### Screening crystals that contain copper for a prescribed formation energy

A crystal with a formation energy of −0.6182 eV/atom, within 0.0400 eV/atom, is sought among 12 crystals that contain copper. One candidate at a time is calculated with PBEsol in the unnamed plane-wave code.

For each candidate, the mean nearest-neighbour distance has been calculated before. These values are summarised in the table that follows.

| candidate | structure | mean nearest-neighbour distance (Å) |
|---|---|---|
| CuAuSn | R-3m | 2.5799 |
| Cu4PdSn | F-43m | 2.5591 |
| InCuAu2 | P-6m2 | 2.7298 |
| CoCu8 | I4/mmm | 2.4953 |
| Zr4Ti4CuAg3 | I4mm | 2.7969 |
| ZrCdCu2Te4 | Aem2 | 2.5907 |
| NaCu7O4 | C2/m | 1.8496 |
| AlCoCuRu | I-4m2 | 2.5557 |
| TiNbCu2 | Pmmm | 2.6511 |
| LiTaCu2Se4 | P-42m | 2.4472 |
| Mg2CuHg3O6 | C2/m | 2.0115 |
| KCuSbO3 | Imm2 | 2.0416 |

Earlier results for crystals that contain copper show that those with a larger mean nearest-neighbour distance mostly have a higher formation energy. This guides the choice among the candidates.

The first calculation, for Mg2CuHg3O6, gives −1.1630 eV/atom.

Since the value is too low, LiTaCu2Se4 is taken next for its larger mean nearest-neighbour distance of 2.4472 Å. The result is −0.6441 eV/atom.

This crystal meets the target within the tolerance. The search is complete.